## Choosing the pressure that gives NiPd3Ge4 (Pm) a target lattice parameter c

We search for the pressure that gives NiPd3Ge4 (Pm) a lattice parameter c of 6.15 Å within 0.01 Å. The lattice parameter c is calculated with PBE in CP2K. Only the settings 0, 2.5, 5, 7.5 and 10 GPa are available for calculation.

The search starts at 0 GPa, which gives 6.23 Å. The search has so far given a value that is too high. We used the fact that pressure usually shortens the lattice parameters to choose the next setting. That setting is 2.5 GPa. The result is 6.19 Å.

Drawing a straight line through the last two runs gives about 5.0 GPa. At 5 GPa, the nearest available setting, the result is 6.15 Å. This is within the tolerance. The search is complete.